Which of the crystals of three elements has the wanted elastic constant C11

optB86b-vdW calculations in VASP 6.6.1 are run one candidate at a time to find which of 10 crystals of three elements has an elastic constant C11 of 384 GPa, within 20 GPa. From earlier calculations, the mean nearest-neighbour distance is known for every candidate:

```
candidate	mean nearest-neighbour distance (Å)
GaAgTe2 (P-4m2)	2.699
TaMoC2 (P4/mmm)	2.206
Sc2InN3 (P-3m1)	2.260
In4PN3 (P-43m)	2.248
ZrRu3C (Pm-3m)	2.206
Al2RhOs (Heusler)	2.596
TaVC2 (P4/mmm)	2.162
Ca3SnO (Pm-3m)	2.595
BaSnO3 (cubic perovskite)	2.245
Ru3GaC (Pm-3m)	2.168
```

In earlier results for crystals of three elements, crystals with a larger mean nearest-neighbour distance mostly show a lower elastic constant C11, and the candidates are chosen accordingly. For the first candidate, Ca3SnO, the result is 120 GPa. Since the result is too low, Sc2InN3 is chosen for its smaller mean nearest-neighbour distance (2.260 Å). It gives 391 GPa. This is within the tolerance of the target, so this crystal is the one sought.